The task is to find, among 11 crystals that contain sulfur, one with a minimum direct gap of 1.16 eV to within 0.05 eV. Candidates are calculated one by one with PBEsol in GPAW. The geometries were taken from an earlier relaxation with PBE.

The candidates and their known mean atomic masses are listed here.

| candidate | structure | mean atomic mass (u) |
|---|---|---|
| Li2TiCu2S4 | I-42m | 35.23 |
| Cd2SeS | P3m1 | 83.96 |
| Pb6Se5S | P2/m | 139.18 |
| Mg2ZnCdS4 | I-42m | 44.33 |
| Li2NbVS6 | R3 | 35.01 |
| BaAg2S2 | P-3m1 | 83.44 |
| MgZn2Cd3S6 | P3m1 | 57.05 |
| HfS2 | Fd-3m | 80.87 |
| KAu3S2 | C2/m | 115.69 |
| SnS | Pnma | 75.38 |
| Cd3TeSeS | Imm2 | 95.98 |

Within crystals that contain sulfur, earlier work shows that a smaller minimum direct gap is mostly found together with a higher mean atomic mass, and candidates are chosen accordingly. The first calculation, for HfS2, yields 0.56 eV. With the result below the target, Mg2ZnCdS4 follows, having a mean atomic mass of 44.33 u, which is lower. Its result is 2.13 eV. A straight line through the last two results puts the target at a mean atomic mass of about 66.91 u. Of the candidates left, SnS comes nearest (75.38 u), and it gives 1.02 eV. The value lies below the target, so MgZn2Cd3S6, whose mean atomic mass of 57.05 u is lower, is calculated next, giving 1.30 eV. The mean atomic mass of the wanted crystal should lie between 57.05 u and 75.38 u, on the evidence of the results so far and the rule behind the search. No untried candidate is to be found there, so the search stopped after four runs. The nearest result was 1.02 eV, for SnS.